For CaHoPd2 (Heusler), the goal is a volume per atom of 20.40 Å³ within 0.05 Å³, and PBEsol calculations in VASP 6.6.1 are used to find the biaxial strain in the (001) plane that achieves it. Because the runs could be performed only at -1.5, 0, +1.5 and +3 %, the search for the wanted value is restricted to these settings.

We begin at 0 %, which yields 20.73 Å³. The value so far was too high. Because stretching a crystal usually gives it more volume, the next run used -1.5 %, which gave 20.42 Å³. The result falls within the tolerance, which ends the search after two runs.